We search 8 crystals that contain aluminium for one with an effective hole mass of 0.231 mₑ within 0.050 mₑ, calculating effective hole mass with LDA in SIESTA 5.4.2 for one candidate at a time. Crystal structures were relaxed beforehand with PBE+D3(BJ). From earlier calculations, the candidates have the following band gaps:

```
candidate,structure,band gap (eV)
Al4Se3S,P3m1,1.07
AlAuSe2,Pmn2_1,0.32
ScAlTeSe2,R3m,0.51
AlAuCl4,C2/m,1.53
AlGaIn2Se3S,P3m1,0.49
ZnAl2SiO6,P-3m1,0.61
Al4TeSe2S,P3m1,0.53
Al7GaTe4Se4,R3m,0.50
```

Previous results for crystals that contain aluminium establish a tendency for the effective hole mass to be larger where the band gap is larger. The search makes use of this.

The search starts with Al4TeSe2S: 0.307 mₑ. This is above the target, so the next candidate has a smaller band gap: AlGaIn2Se3S, with a band gap of 0.49 eV. It gives 0.196 mₑ. This crystal is therefore identified as the one sought, and no further candidates are examined.